The question is at which share of P replaced by As the density of MoP (WC type) comes to 7.48 g/cm³, within 0.07 g/cm³. The runs use PBEsol in VASP. Calculations can be done at 0, 33.3, 66.7 and 100 % and at no other setting.

Start at 66.7 %. The run gives 8.49 g/cm³. Too high. With one run, the way to go is unclear. The second run, at 33.3 %, gives 7.99 g/cm³. The value moved toward the target but did not reach it. So the run at 0 % goes further. It gives 7.45 g/cm³. The result is close enough to the target. No further run is needed. Interpolation between the runs puts exactly 7.48 g/cm³ at about 1.9 %.

Below is the full list of runs, in the order they were carried out.

\begin{tabular}{lr}
\hline
share replaced (\%) & density (g/cm³) \\
\hline
66.7 & 8.49 \\
33.3 & 7.99 \\
0 & 7.45 \\
\hline
\end{tabular}